To find the biaxial strain in the (10-10) plane that gives MgCd2S3 (P6_3mc) a mean nearest-neighbour distance of 2.523 Å within 0.002 Å, I ran PBE calculations in VASP. The setup allows runs at -2, -1, 0, +1 and +2 % and at no other settings.

The first setting is 0 %. The result is 2.516 Å. The value so far is too low. Since stretching a crystal usually moves its atoms apart, the next run was +2 %, which gave 2.530 Å.

A straight line through the last two runs reaches the target at about +1.0 %. The nearest available setting is +1 %, which gives 2.523 Å. This meets the target of 2.523 Å within the tolerance, and the search stops after three runs.